Li2GeTeO6 (R3): effective hole mass controlled by biaxial strain in the (0001) plane

The target is an effective hole mass of 2.136 mₑ for Li2GeTeO6 (R3), to within 0.030 mₑ. The setting varied is biaxial strain in the (0001) plane, and each run uses PBE in VASP. Runs exist for -1, 0, +1 and +2 % only.

The first run, at +2 %, gives 2.554 mₑ.

Too high a value at the very first setting, which lies at one end of the range, leaves settings on one side only. Of these, +1 % is tried next and gives 2.270 mₑ.

A further step in the same direction, to -1 %, returns 1.987 mₑ.

Drawing a straight line through the two latest results puts the target near +0.1 %. At 0 %, the nearest setting, the result is 2.143 mₑ.

With that, the result lies within the tolerance, and the search stops after four runs.